This search targets a heat capacity at 300 K of 25.2 J/(K·mol of atoms) (within 0.1 J/(K·mol of atoms)) among 11 crystals that contain potassium. I calculate candidates one by one with PBEsol in VASP. From earlier calculations, I have the following values of mean nearest-neighbour distance for the candidates.

\begin{tabular}{lr}
\hline
candidate & mean nearest-neighbour distance (Å) \\
\hline
KLiTe (P6\_3/mmc) & 3.021 \\
K3Cu3As2 (R-3m) & 2.736 \\
KZnF3 (cubic perovskite) & 2.197 \\
K2PtCl4 (P4/mmm) & 2.558 \\
KZnSb (P4/nmm) & 2.993 \\
K4Li4TeS3 (I4mm) & 2.765 \\
Cs2KLa3S6 (C2/m) & 3.011 \\
KBr (rock salt) & 3.277 \\
K4Mg4SbP3 (I4mm) & 2.909 \\
K7NaSe4 (P-43m) & 3.231 \\
Rb3KF4 (Pm-3m) & 2.773 \\
\hline
\end{tabular}

Earlier results for crystals that contain potassium show that those with a larger mean nearest-neighbour distance mostly have a higher heat capacity at 300 K. I use this trend to guide the choice of the next candidate.

A first calculation for KBr yields 25.9 J/(K·mol of atoms).

With the result above the target, I move to KLiTe, whose mean nearest-neighbour distance of 3.021 Å is smaller. The calculation gives 23.9 J/(K·mol of atoms).

A linear estimate from the last two points gives a mean nearest-neighbour distance of about 3.187 Å. I therefore calculate K7NaSe4, with 3.231 Å the closest remaining, and get 25.2 J/(K·mol of atoms).

I therefore take this crystal as the one I was looking for, since its result meets the target within the tolerance. In total I made three runs.